In this exercise we look among 11 crystals that contain lanthanum for one with a band gap of 2.704 eV, within 0.100 eV. The band gap is calculated for one candidate at a time with AM05 in Quantum ESPRESSO. The structures entering these calculations come from an earlier relaxation with r2SCAN.

The mean atomic mass of every candidate is known in advance and is given in the following table.

| candidate | mean atomic mass (u) |
|---|---|
| LaGa2 (I4_1/amd) | 92.8 |
| LaAl2BiO6 (P4/mmm) | 49.8 |
| La2SO2 (P-3m1) | 68.4 |
| LaYO3 (C2/m) | 55.2 |
| LaCuO2 (R-3m) | 58.6 |
| LaIn4Bi3O12 (Pm) | 70.9 |
| LaTaN2O (Fmmm) | 72.8 |
| LaGe2 (I4_1/amd) | 94.7 |
| LaTaSiGeO8 (I-4m2) | 45.7 |
| La2Se2S (P-3m1) | 93.6 |
| LaYMgO4 (I4mm) | 45.2 |

Since earlier results for crystals that contain lanthanum show that those with a higher mean atomic mass mostly have a smaller band gap, we let the mean atomic mass guide our choice.

The calculation for LaGa2, our first candidate, yields 0.000 eV.

Too low. A crystal with a lower mean atomic mass should bring us closer, so we try LaYO3 with 55.2 u, which gives 3.942 eV.

A straight line through the last two results puts the target at a mean atomic mass of about 67.0 u. Of the candidates left, La2SO2 is closest, at 68.4 u. It gives 3.015 eV.

From the last two results, a linear estimate gives a mean atomic mass of roughly 72.8 u. Among the candidates left, LaTaN2O is nearest with 72.8 u. The result is 0.626 eV.

A straight line through the last two results puts the target at a mean atomic mass of about 69.0 u. Nearest remaining: LaIn4Bi3O12 (70.9 u), which gives 2.708 eV.

That makes this crystal the one sought, and no further candidates need to be checked.